Target volume per atom across crystals of space group R3m

Which of 10 crystals of space group R3m has a volume per atom of 22.4 Å³, within 0.5 Å³? The volume per atom is calculated with r2SCAN in VASP 6.6.1, one candidate at a time. Each candidate's mean atomic mass is known in advance and listed below.

| candidate | mean atomic mass (u) |
|---|---|
| Cd2Hg3Se2S3 | 108.1 |
| Hg3Pb5Se4S4 | 130.1 |
| KSiAsO | 39.5 |
| GaInSb2 | 107.0 |
| Zn3Be2Se4S | 56.2 |
| ZnCd3SeS3 | 72.2 |
| NbAg3Te3Se | 109.8 |
| In2BiP | 117.4 |
| Ga7Sb2P5 | 63.3 |
| TiBiO3 | 61.0 |

Among crystals of space group R3m, earlier results link a higher mean atomic mass to a larger volume per atom in most cases. The search uses this.

Candidate one is In2BiP, at 31.7 Å³. This is too high, so the next candidate has a lower mean atomic mass: ZnCd3SeS3, at 72.2 u. It gives 24.7 Å³. The last two results, joined by a straight line, place the target at a mean atomic mass of about 57.3 u. Zn3Be2Se4S, at 56.2 u, is nearest and gives 20.0 Å³. By a linear estimate from the last two results, the target lies near a mean atomic mass of 64.4 u. The closest candidate left is Ga7Sb2P5 (63.3 u), which yields 22.5 Å³. The target is met by Ga7Sb2P5, at 22.5 Å³, after four runs.